Which biaxial strain in the (0001) plane gives Ga2SeS (R3m) a volume per atom of 23.83 Å³? We accept any result within 0.06 Å³. To find out, we run rev-vdW-DF2 calculations in VASP. Only the following settings can be chosen for a run: -1, 0, +1 and +2 %.

The first run is at +1 %. It gives 23.65 Å³. The current value is too low. Here the physics helps, since stretching a crystal usually gives it more volume. The next setting is therefore +2 %. It gives 23.95 Å³. We are left with two neighbouring settings, +1 % and +2 %. Their results enclose the target, 23.83 Å³. Still, neither is close enough. The best we have is +2 %, which gives 23.95 Å³. A linear estimate puts the target at about +1.6 %.